For Cu (fcc), I searched for the pressure that brings the lattice parameter a to 3.547 Å ± 0.002 Å. All runs used PBEsol in VASP 6.6.1. In this setup, runs are possible only at 0, 1.5, 3 and 6 GPa.

I began with a run at 0 GPa, which gave 3.566 Å. So far the result is too high. It is known that pressure usually shortens the lattice parameters. On that basis I continued with 1.5 GPa, which gave 3.556 Å.

A straight line through the last two runs reaches the target at about 2.9 GPa. The nearest available setting is 3 GPa, which gave 3.546 Å. The result lies within the tolerance of the target, so no further runs are needed.